### Adjustment of strain along [1-100] under uniaxial stress to reach the required uniaxial stress of WSeS (P-3m1)

Calculations with PBE+D3(BJ) in VASP were run to find the strain along [1-100] under uniaxial stress that brought the uniaxial stress of WSeS (P-3m1) to 2.5 GPa within 0.5 GPa. The calculations could be set up at -2.4, -1.2, +1.2 and +2.4 % and at no other settings.

Run one was done at -2.4 % and gave -5.6 GPa. The last result was too low. The next setting, -1.2 %, was chosen on the side indicated by the fact that more stretching needs more tensile stress. It gave -2.7 GPa.

By linear estimate from the two latest runs, the target lay near +1.0 %. The next run used +1.2 % and gave 2.5 GPa. That value lay within the tolerance, and the search was closed.